## Locating a desired maximum zone-centre phonon frequency without LO shift among crystals that contain silicon

We sought, among 9 crystals that contain silicon, one with a maximum zone-centre phonon frequency without LO shift of 890.1 cm⁻¹, within 20.0 cm⁻¹. The maximum zone-centre phonon frequency without LO shift was calculated for one candidate at a time, using rev-vdW-DF2 in CP2K. The mean nearest-neighbour distance of each candidate, known from earlier calculations, is listed in the following table.

```json
[
  {"candidate": "SiGe (P3m1)", "mean nearest-neighbour distance (Å)": 2.403},
  {"candidate": "PdPtSi (half-Heusler)", "mean nearest-neighbour distance (Å)": 2.477},
  {"candidate": "MoSi2 (I4/mmm)", "mean nearest-neighbour distance (Å)": 2.608},
  {"candidate": "Si3Sn4C (Pm)", "mean nearest-neighbour distance (Å)": 2.323},
  {"candidate": "SiGe3 (P3m1)", "mean nearest-neighbour distance (Å)": 2.453},
  {"candidate": "SiGe3 (C2/m)", "mean nearest-neighbour distance (Å)": 2.421},
  {"candidate": "SiO2 (I4/mcm)", "mean nearest-neighbour distance (Å)": 1.668},
  {"candidate": "TiNbW2Si4 (Pmm2)", "mean nearest-neighbour distance (Å)": 2.601},
  {"candidate": "SiSnSe2S2 (P2/m)", "mean nearest-neighbour distance (Å)": 2.461}
]
```

Among crystals that contain silicon, a larger mean nearest-neighbour distance has mostly gone with a lower maximum zone-centre phonon frequency without LO shift in earlier results. The search was guided by this relation.

1. Starting with SiSnSe2S2, we obtain a maximum zone-centre phonon frequency without LO shift of 413.3 cm⁻¹.
2. Being too low, the value calls for a smaller mean nearest-neighbour distance. For Si3Sn4C, with 2.323 Å, the result is 713.3 cm⁻¹.
3. With the value below the target, we turned to SiO2, whose mean nearest-neighbour distance is smaller at 1.668 Å, giving 1008.0 cm⁻¹.

With the results in hand and the search rule applied, the wanted crystal is expected to have a mean nearest-neighbour distance between 1.668 Å and 2.323 Å. Among the candidates not yet tried, none lies in that range, and the search therefore ends here. The closest value was found for SiO2, namely 1008.0 cm⁻¹.